# Target shear modulus in crystals that contain tin

Goal: a shear modulus of 68 GPa, within 5 GPa, among 13 crystals that contain tin. Method PET-OMat-S, program UPET, one crystal per run.

From earlier calculations, volume per atom is already available for each candidate:

| candidate | volume per atom (Å³) |
|---|---|
| SnC (rock salt) | 13.7 |
| In4Au3Sn2 (P3m1) | 25.3 |
| BaCuSn3 (I4mm) | 27.6 |
| YRu3Sn2 (P6/mmm) | 19.7 |
| Ni3Ag2Sn2 (C2/m) | 17.5 |
| Cu3Ag3GeSn (Pmm2) | 16.3 |
| NbW2Si5Sn (Cm) | 15.1 |
| Ga2SnTe (I-42d) | 31.4 |
| Ge5SnN8 (R-3m) | 10.8 |
| AgAuSn2 (P-6m2) | 24.0 |
| MnSnSb2O8 (C2/m) | 14.9 |
| Mg2SnO4 (Pbam) | 11.5 |
| BaSrSn (half-Heusler) | 46.8 |

Previous results for crystals that contain tin: larger volume per atom, mostly lower shear modulus. Used to order the candidates.

First candidate: Ga2SnTe. Shear modulus: 19 GPa.

This is too low, so the next candidate has a smaller volume per atom: AgAuSn2, with 24.0 Å³. It gives 13 GPa.

Away from the target with AgAuSn2, contrary to what volume per atom suggested. Continuing the search. To bring the result up, Mg2SnO4 is calculated next, with a smaller volume per atom of 11.5 Å³. It gives 65 GPa.

Mg2SnO4 reaches 65 GPa, which meets the target. Three runs in total.